Target: an electron affinity of 2.10 eV ± 0.20 eV, sought among 13 films that contain oxygen. Each candidate is a separate PBE+D3(BJ) calculation in Quantum ESPRESSO 7.5. All structures were relaxed with PBEsol in an earlier step, and were not relaxed again for these calculations.

Previous calculations supply the band gap of each candidate, shown in the table that follows.

| candidate | crystal structure | film | band gap (eV) |
|---|---|---|---|
| SiGeO4(001) | P-42_1m | 16.7 Å | 1.1 |
| LaAlO3(11-20) | R-3c | 10.7 Å | 3.8 |
| MgSiO3(100) | C2/m | 18.5 Å | 4.6 |
| GeO2(0001) | P3_221 | 5.7 Å | 1.9 |
| RbSO2F(001) | P2_1/m | 20.4 Å | 4.1 |
| CaLi2GeO4(100) | I-42m | 12.8 Å | 3.6 |
| Li2Ga2S3O(11-20) | – | 8 Å, O at the surface | 2.3 |
| MgZnO2(010) | Pmmn | 8.5 Å | 2.3 |
| ZnO(10-10) | wurtzite | 5.6 Å | 1.3 |
| Ba2CaB2O6(100) | C2/m | 12.6 Å | 3.0 |
| SiO2(001) | rutile | 6.7 Å | 2.5 |
| Al2O3(10-11) | R-3c | 7.9 Å | 3.8 |
| BaSrO4(100) | Pmn2_1 | 10.1 Å | 2.4 |

Earlier results for films that contain oxygen show that those with a larger band gap mostly have a smaller electron affinity, and this guided the choice of candidates.

First candidate: LaAlO3(11-20), 2.41 eV. Too high. Moving to a larger band gap, the search takes RbSO2F(001), at 4.1 eV, which returns 2.21 eV. That matches 2.10 eV closely enough, so the search stops after two runs.